The question is which strain along [001] under uniaxial stress gives Ti2FeMo (P2/m) a transverse strain of −0.3 %, to within 0.1 %. I answered it with MACE-MPA-0 calculations in MACE 0.3.16. Runs are only available at -2, -1, +1 and +2 %.

At −1 % the result is 0.4 %. Since a crystal that is stretched in one direction usually shrinks across it and the value so far is too high, +1 % is the next setting to try. It gives −0.4 %.

That meets the target of −0.3 % within the tolerance, so no further runs are needed. Between the runs, exactly −0.3 % corresponds to about +0.75 % by interpolation.